The question here is at which share of Te replaced by O the mean nearest-neighbour distance of ZnTe (zinc blende) reaches 2.323 Å, within 0.030 Å. We answer it with PBE calculations in GPAW. The settings available for a run are 0, 25, 75 and 100 %, and nothing in between.

We start at 100 % and get 2.001 Å. With the first run at the end of the range already too low, every remaining candidate lies on one side. The workflow picks 75 % and obtains 2.135 Å. A straight line through the last two runs reaches the target at about 40 %. The nearest available setting is 25 %, which gives 2.316 Å. That is close enough to 2.323 Å, and the search ends after three runs.